Target: density of Al2PN (P-6m2) equal to 2.653 g/cm³ within 0.010 g/cm³, varying pressure. Method PBE+D3(BJ), code GPAW. The setting can only take the values 0, 2, 4 and 6 GPa.

A first run at 4 GPa yields 2.719 g/cm³.

Current result: too high. Pressure raises the density, so the correction points one way, and 0 GPa is the next run. It gives 2.568 g/cm³.

A straight line through the last two runs hits the target at about 2.3 GPa. The nearest available setting is 2 GPa, which gives 2.649 g/cm³.

This meets the target within the tolerance. Total: three runs.